Here we search for one setting. What share of Cd replaced by Hg brings the volume per atom of ZnCd3S4 (Amm2) to 25.217 Å³? We accept any result within 0.030 Å³. The runs use SevenNet with SevenNet-l3i5. The available settings are 0, 33.3, 66.7 and 100 %. No values in between can be computed here.

The first run is at 33.3 %. It gives 24.814 Å³.

The value is below the target. With a single point we cannot yet see the direction. We try 100 %. The result is 25.199 Å³.

That is within the tolerance, so the search ends.